The search covers 10 crystals of space group Amm2, and ends when a candidate with a band gap of 1.55 eV, within 0.05 eV, is found. Each HSE06 calculation is done in VASP. The mean atomic mass of each candidate is already known and is listed below.

| candidate | mean atomic mass (u) |
|---|---|
| HfCd2Cu4SnS8 | 64.5 |
| Ba3PbO4 | 85.4 |
| Ba3CdO4 | 73.5 |
| Ca8Bi3SbO2 | 78.7 |
| AlIn3O4 | 54.4 |
| Ca8Bi3PO2 | 72.2 |
| Ca8Bi3AsO2 | 75.3 |
| ZnGeO3 | 37.2 |
| ZnCd3TeSe2S | 90.0 |
| Al3BP4 | 27.0 |

For crystals of space group Amm2, previous results suggest that the band gap is mostly smaller when the mean atomic mass is higher, and the candidates are chosen with this in mind. The first calculation, for HfCd2Cu4SnS8, gives a band gap of 1.70 eV. This is too high, so a crystal with a higher mean atomic mass is tried next: Ba3CdO4, whose mean atomic mass is 73.5 u. It gives 1.56 eV. That matches the target of 1.55 eV, and the search stops after two runs.